# Finding the biaxial strain in the (11-20) plane that gives NiAs (NiAs type) a target Fermi velocity

This workflow looks for the biaxial strain in the (11-20) plane that brings the Fermi velocity of NiAs (NiAs type) to 5.720 ×10⁵ m/s, with a tolerance of 0.009 ×10⁵ m/s. The calculations use PBE in VASP 6.6.1. Calculations are possible at -1, 0, +1 and +2 %. Settings in between these values are not covered.

A first run is made at −1 %. It gives 5.624 ×10⁵ m/s. The first run used the setting at one end of the available range, and its result was too low. Only settings on one side of it remain, so the next run uses 0 %, which gives 5.667 ×10⁵ m/s. From the last two runs, a linear estimate puts the target at about +1.2 %. The run is made at +1 %, the nearest available setting, and gives 5.720 ×10⁵ m/s. This result is within the tolerance, so the search ends here.

The table below lists every run described above, in the order in which it was made.

| strain (%) | mean Fermi velocity (×10⁵ m/s) |
|---|---|
| −1 | 5.624 |
| 0 | 5.667 |
| 1 | 5.720 |